Which of 14 crystals of space group R-3m that contain platinum has a maximum atomic spin moment of 0.77 μB, within 0.09 μB? The maximum atomic spin moment is calculated for one candidate at a time with PBE in VASP 6.6.1. The density of states near the Fermi level of each candidate is known from earlier calculations and is listed below.

```
candidate  DOS within 0.2 eV of the Fermi level (states/eV per atom)
Fe5Co3Pt2                                                      1.188
FePt                                                           0.830
Al2Co5Pt                                                       1.048
FeNi4Pt2                                                       1.376
Ni3Pt                                                          1.615
Fe5Ni3Pt2                                                      1.361
Mn4PdPt                                                        0.859
FeNi2Pt                                                        1.063
CoNi2Pt                                                        1.243
Ni4Pt                                                          1.661
Fe4Pt                                                          0.745
Co2PtRh                                                        1.249
Ni4PdPt                                                        1.735
Fe4Ni2Pt                                                       1.083
```

For crystals of space group R-3m that contain platinum, previous results indicate that the maximum atomic spin moment is mostly smaller where the density of states near the Fermi level is higher. The choice of candidates is guided accordingly.

1. The search starts with FeNi2Pt, and the result is 2.74 μB.
2. The last value being too high, Ni4Pt follows, with a higher density of states near the Fermi level of 1.661 states/eV per atom. It returns 0.72 μB.

This is the crystal that was sought, and the search ends here.